The question is at which strain along [110] under uniaxial stress the band gap of SiC (zinc blende) comes to 2.035 eV, within 0.010 eV. The runs use HSE06@PBE in GPAW. Before these calculations, the structures had been relaxed with PBEsol. The available settings are 0, +0.8, +1.6 and +2.4 %. No other setting can be run.

First run at +0.8 %. Result: 2.197 eV.
The value so far is too high. A second run follows at 0 %, to see which way to go. Result: 2.275 eV.
A linear estimate from the last two runs gives about +2.46 %. The run is made at +2.4 %, the nearest setting. Result: 2.036 eV.
The target 2.035 eV is met within the tolerance. The search ends here.